**Finding the pressure that gives NaLaSn2O6 (Fm-3m) a chosen mean nearest-neighbour distance**

Using LDA in VASP 6.6.1, we look for the pressure that brings the mean nearest-neighbour distance of NaLaSn2O6 (Fm-3m) to 2.130 Å, within 0.002 Å. We treat the settings as a discrete list: 0, 2.5, 5, 7.5 and 10 GPa. A run at any value outside this list is not possible.

Our first setting is 0 GPa. It gives 2.164 Å. The value so far is too high. Since pressure usually brings the atoms closer together, we move to 2.5 GPa, which gives 2.154 Å. The last two runs, joined by a straight line, put the target at about 8.5 GPa. We take 7.5 GPa as the nearest setting and find 2.137 Å. A straight line through the last two runs reaches the target at about 9.6 GPa. The nearest available setting is 10 GPa, which gives 2.129 Å. This is within the tolerance, so the search stops here.